The task is to find the share of Ga replaced by Al that gives Ga2TeSe (P-6m2) a lattice parameter c of 16.6782 Å within 0.0200 Å. Each run is a PBE+D3(BJ) calculation in the unnamed plane-wave code. We can run the calculations at 0, 25, 50, 75 and 100 % and at no other setting.

Starting at 0 %, the result is 16.2833 Å. The opening run was at the limit of the settings and gave too low a value. All other settings are therefore on the same side, and 50 % came next. It returned 16.4401 Å.

The direction was right, but the step was too small. Going further to 75 % gives 16.5647 Å. Linearly, the last two runs point to about 98 %. The nearest setting is 100 %, and the calculation there gives 16.6888 Å. That result is within the tolerance of the target, which ends the search.